To locate the pressure at which Ga2CdS4 (I-4) attains a volume per atom of 19.2 Å³ within 0.1 Å³, we performed LDA calculations in Quantum ESPRESSO 7.5 at several settings. Runs are available at 0, 1.5, 3 and 6 GPa and at no other setting.

The search opens with a run at 0 GPa, which gives 21.2 Å³. As the current result is too high and pressure lowers the volume per atom, the search continues on the side this indicates, with 3 GPa. That run gives 20.0 Å³.

Fitting a straight line to the last two results suggests a setting of about 5.0 GPa. The run at 6 GPa, which is closest to this estimate, gives 19.2 Å³. With this value inside the tolerance, the search is complete after three runs.